Dependence of the density of MgTi2O4 (spinel) on biaxial strain in the (001) plane

The aim is to find the biaxial strain in the (001) plane at which the density of MgTi2O4 (spinel) reaches 4.034 g/cm³, within 0.004 g/cm³. Calculations with r2SCAN in VASP are used to answer this. Because the runs were restricted to -2.4, -1.6, -0.8 and 0 %, intermediate settings are not considered here.

Starting at −2.4 %, the calculation returns 4.121 g/cm³. It is known that stretching a crystal usually lowers its density. With the current value too high, the search therefore continues at −1.6 %, where the result is 4.090 g/cm³. Drawing a straight line through the two most recent results puts the target near −0.15 %. The closest setting that can be used, 0 %, yields 4.035 g/cm³. In total three runs were needed, as this result falls within the tolerance.

The following table collects every run described in this article, arranged in the sequence in which it was performed.

| strain (%) | density (g/cm³) |
|---|---|
| −2.4 | 4.121 |
| −1.6 | 4.090 |
| 0 | 4.035 |